The task is to find the share of I replaced by Br at which Ti2I3Cl3 (Pm) has a density of 3.701 g/cm³, to within 0.020 g/cm³. The calculations use optB88-vdW in SIESTA. For this question, results exist at 0, 33.3, 66.7 and 100 % only.

A first calculation at 0 % yields 3.984 g/cm³. The search began at one boundary of the settings, where the value proved too high. Moving to the only side left, it tries 66.7 % and finds 3.699 g/cm³. This is close enough to 3.701 g/cm³ to stop, after two runs in total.